We seek the biaxial strain in the (001) plane for which the calculated band gap of LaInO3 (Pnma) equals 3.38 eV within 0.02 eV. All runs use r2SCAN in VASP. The setting can take only the values -1.2, 0, +1.2 and +2.4 %, and each run uses one of these.

The search starts at 0 %. The result there is 3.48 eV.

With the value above the target and no trend yet known, the next run is at +1.2 %. It yields 3.38 eV.

Since this value is within the tolerance, no further run is needed. In total, the search took two runs.